Finding the pressure for a target lattice parameter b in GeSnO3 (Amm2)

Target: a lattice parameter b of 5.805 Å ± 0.005 Å for GeSnO3 (Amm2), by adjusting the pressure. Calculations: PET-OMat-S, UPET. The calculations can be run at 0, 2.5, 5 and 7.5 GPa and at no other settings.

Starting at 0 GPa, the result is 5.835 Å.

The current result is too high, and pressure usually shortens the lattice parameters. The search therefore moves to 2.5 GPa and obtains 5.820 Å.

From a linear estimate the target lies at about 5.0 GPa. Running at the nearest setting, 5 GPa, yields 5.796 Å.

Between 2.5 GPa and 5 GPa there is no further setting, and the target 5.805 Å lies between their results. Neither is within the tolerance. The closest result is 5.796 Å, from 5 GPa. Interpolating linearly, the target would be met at about 4.1 GPa.

Below is the full list of runs described above, in chronological order.

```
pressure (GPa),b (Å)
0,5.835
2.5,5.820
5,5.796
```